The question is which of 10 crystals of three elements has a formation energy of -0.62 eV/atom, within 0.10 eV/atom. The formation energy was calculated for one candidate at a time, with MACE-MPA-0 in MACE 0.3.16.

For each candidate, the mean nearest-neighbour distance from earlier calculations is as follows.

| candidate | structure | mean nearest-neighbour distance (Å) |
|---|---|---|
| TaCuO3 | R-3c | 2.02 |
| HfGeO4 | Cmmm | 1.95 |
| ZnAgPt2 | P4/mmm | 2.79 |
| In5Sb2As3 | Cm | 2.72 |
| CaTiO3 | R3m | 1.99 |
| MnMoS3 | P2_1/m | 2.34 |
| Zn2Cu3O5 | R-3m | 2.14 |
| NaMg14Ta | P-6m2 | 3.09 |
| TiTaSi4 | F222 | 2.57 |
| Co3RuSi8 | Cmmm | 2.33 |

Among crystals of three elements, a larger mean nearest-neighbour distance has generally gone together with a higher formation energy in earlier results. The selection here is guided accordingly.

1. The calculation for TiTaSi4, the first candidate, gives -0.51 eV/atom.
2. The value is too high. Moving to a smaller mean nearest-neighbour distance, the next candidate was MnMoS3, with 2.34 Å, and it gave -0.64 eV/atom.

This is the crystal in question, and the search ends after two runs.